## Screening crystals of three elements by band gap

The question was which of 12 crystals of three elements reaches a band gap of 5.314 eV within 0.200 eV, and we answered it by calculating one candidate at a time with B3LYP in VASP 6.6.1. All structures were relaxed with PBE before these calculations.

For each candidate the mean atomic mass was known beforehand, as the table shows.

```
candidate                  mean atomic mass (u)
BPO4 (P3_121)                                18
PbTiO3 (cubic perovskite)                    61
Ag2BrCl (Fd-3m)                              83
SnTe2O6 (Pa-3)                               52
Zn3Te2S (I-4m2)                              81
Ga4Sb3As (Cm)                                90
Sc2GeTe4 (I-4m2)                             96
MgTiO3 (C2/m)                                24
LiAg4Cl5 (C2/m)                              62
KCuCl2 (P4/mmm)                              43
TaPO5 (P4/nmm)                               42
Cd2TeSe (R3m)                               108
```

In earlier results for crystals of three elements, the band gap was mostly smaller where the mean atomic mass was higher. The search uses this as a guide. We started with Ag2BrCl, which gives 2.512 eV. Too low, so a lower mean atomic mass was needed next. SnTe2O6, with a mean atomic mass of 52 u, yields 5.256 eV. With this the target of 5.314 eV is met within the tolerance, and this crystal is the answer.